Calculations with r2SCAN+D3(BJ) in VASP are used to determine the biaxial strain in the (0001) plane at which GaSe (R3m) has a minimum direct gap of 1.7 eV, within 0.1 eV. Runs can be carried out at -1.2, 0, +1.2 and +2.4 %, and at no other settings.

The first run, at 0 %, gives 1.4 eV. A second run at +1.2 % serves to find the direction, as the first value is too low. This run yields 1.1 eV. According to a linear estimate from the last two runs, the target lies at about -1.2 %. A run at the nearest available setting, -1.2 %, gives 1.7 eV. That value is acceptable, and the search is complete.